We require the biaxial strain in the (010) plane that brings the volume per atom of ZnSiN2 (Pna2_1) to 10.30 Å³ (tolerance 0.02 Å³). Runs were made with VASP at the r2SCAN level. The settings that can be calculated are 0, +0.8, +1.6 and +2.4 %. Values in between cannot be run.

A first calculation at +2.4 % yields 10.63 Å³. With the current result too high, the search moves to +0.8 %, because stretching a crystal usually gives it more volume. The new value is 10.40 Å³. Drawing a straight line through the two most recent results puts the target near +0.10 %. At 0 %, the closest available setting, the result is 10.29 Å³. The value falls within tolerance, which concludes the search after three runs.